The aim is to identify the thickness of a film with (001) faces for which Co (fcc) exhibits a net spin moment per atom of 1.815 μB within 0.005 μB. The calculations employ PBE as implemented in Quantum ESPRESSO. In the present work, only the settings 5.3, 8.8, 12.3 and 15.8 Å were accessible to calculation.

The first run, at 12.3 Å, gives 1.734 μB. The value lies below the target. To establish the direction of change, a second run at 8.8 Å is made, giving 1.757 μB. The direction was right but the step too small. A run at 5.3 Å, further along, gives 1.817 μB. The result agrees with the target of 1.815 μB within the tolerance, which concludes the search.